## Adjusting the biaxial strain in the (001) plane to set the density of AlGa4InSb6 (Cm)

We want to find the biaxial strain in the (001) plane at which AlGa4InSb6 (Cm) has a density of 5.52 g/cm³, give or take 0.02 g/cm³. The runs use r2SCAN in VASP 6.6.1. For this question the available settings are -3, -1.5, 0, +1.5 and +3 %. Intermediate values cannot be run.

At 0 %, the first calculation gives 5.31 g/cm³. The result so far is too low, and stretching a crystal usually lowers its density. On that basis the search continues with -3 %, which returns 5.52 g/cm³. This meets the target of 5.52 g/cm³ within the tolerance, so no further runs are needed.